# Which pressure gives Cu2AgSn (F-43m) the wanted Fermi velocity

Finding the pressure at which the Fermi velocity of Cu2AgSn (F-43m) is 12.6 ×10⁵ m/s, within 0.1 ×10⁵ m/s, took several PBEsol calculations in VASP, which I describe below. The settings open to us are 0, 4, 8 and 16 GPa, and no other values can be run.

To begin with I tried 0 GPa, which gave 12.2 ×10⁵ m/s. Because the run at the end of the range already gave too low a value, the remaining candidates all lay on one side of it. Of those, 4 GPa was next, and it gave 12.6 ×10⁵ m/s. Since this lies within the tolerance, the search was complete after two runs.